### Finding the strain along [001] under uniaxial stress at which Ga6Sb3As2P (Pm) reaches a target volume per atom

Which strain along [001] under uniaxial stress gives Ga6Sb3As2P (Pm) a volume per atom of 26.316 Å³? We accept results within 0.020 Å³. The calculations use VASP with PBE. Only a fixed set of settings can be used. These are -1.5, -0.75, 0, +0.75 and +1.5 %.

The first run, at 0 %, gives 26.221 Å³. So far the result is too low. Because stretching a crystal usually gives it more volume, the next setting is +0.75 %. It gives 26.327 Å³.

That is within the tolerance, so the search stops here. Between the runs, the exact value 26.316 Å³ lies at about +0.672 %.